Below, the biaxial strain in the (0001) plane is varied for AlGa3InP5 (R3m) until its density lies within 0.006 g/cm³ of 3.831 g/cm³. The calculations were done in UPET with PET-OMat-S. Results can be looked up for the settings 0, +0.75, +1.5 and +2.25 %, but not for any intermediate setting.

At +2.25 %, the first run gives 3.700 g/cm³. The value so far is too low. Since stretching a crystal usually lowers its density, the next run moves to +0.75 %, which gives 3.786 g/cm³.

A straight line through the last two runs reaches the target at about -0.03 %. The nearest setting available is 0 %, which gives 3.830 g/cm³. Since this is within the tolerance, the search is complete.

For reference, all of these runs are collected in the following table, in the order they were carried out.

| strain (%) | density (g/cm³) |
|---|---|
| 2.25 | 3.700 |
| 0.75 | 3.786 |
| 0 | 3.830 |